Which of 12 crystals of space group P4_2/nmc has a volume per atom of 23.2 Å³, within 0.5 Å³? The volume per atom is calculated with PBEsol in Quantum ESPRESSO, one candidate at a time. The following table gives the known mean atomic mass of each candidate.

```
candidate  mean atomic mass (u)
ZrO2                       41.1
Hg3P2                     132.7
CsClO4                     38.7
CsScCl4                    53.3
TiO2                       26.6
NaClO4                     20.4
ZrS2                       51.8
KClO4                      23.1
HfO2                       70.2
HfSe2                     112.1
RbClO4                     30.8
Cu3P2                      50.5
```

For crystals of space group P4_2/nmc, earlier results link a higher mean atomic mass to a larger volume per atom in most cases. The choice follows this rule.

1. Hg3P2 is calculated first and gives 24.0 Å³.
2. Too high. Next is a crystal with a lower mean atomic mass: HfSe2, at 112.1 u. It gives 22.9 Å³.

This meets the target within the tolerance, so the search ends here with this crystal.